**Screening crystals that contain mercury by formation energy**

There are 14 crystals that contain mercury to choose from. We want one with a formation energy of −1.3493 eV/atom, give or take 0.0500 eV/atom. We calculate one candidate at a time with PBEsol in GPAW.

The following table lists the mean atomic mass of the candidates, which is already known.

| candidate | structure | mean atomic mass (u) |
|---|---|---|
| CdHg2Te3 | I-4m2 | 149.4 |
| CdHgSeS | Pmm2 | 106.0 |
| Hg3Pt3Sn2 | Pm | 178.1 |
| Hg4Pb4SeS7 | Cm | 120.9 |
| Cs2HgBiF6 | Fm-3m | 78.9 |
| Cs2HgTe2 | Pbam | 144.3 |
| MgHgAs2O7 | C2 | 44.2 |
| Mg2CdHgTe4 | Cm | 109.0 |
| MgHgSi2S6 | R3 | 47.3 |
| Zn2BeHgTe4 | C2 | 106.3 |
| Zn2CdHgTe4 | Cm | 119.3 |
| ZnHg2TeSe2 | Immm | 125.4 |
| HgRu4Pb | P-6m2 | 135.3 |
| Cd4Hg2SeS5 | P3m1 | 90.8 |

The choice was guided by earlier results for crystals that contain mercury. In that group, those with a higher mean atomic mass mostly have a higher formation energy.

The first candidate is MgHgSi2S6. Its formation energy comes out as −0.6529 eV/atom. Since the result is too high, we look for a lower mean atomic mass. MgHgAs2O7 has 44.2 u. Its result is −1.3492 eV/atom. That matches the target of −1.3493 eV/atom within the tolerance. The search ends with this crystal.